At which shear strain between [001] and [110] does the mean nearest-neighbour distance of Ba2Ti2Fe2As4O (I4/mmm) reach 2.4359 Å, within 0.0020 Å? Calculations with PBEsol in Quantum ESPRESSO answer this. The settings available for runs are 0, +2.25, +4.5 and +6.75 %, and no others.

We start at 0 %. The result is 2.4737 Å. The first run sat at the edge of the available settings. Its value came out too high. All remaining candidates lie on one side, and +2.25 % is next. It yields 2.4617 Å. By a linear estimate, the target lies at about +7.1 %. The next run is at +6.75 %, the nearest available setting. It yields 2.4373 Å. The result lies within the tolerance. No further runs are needed.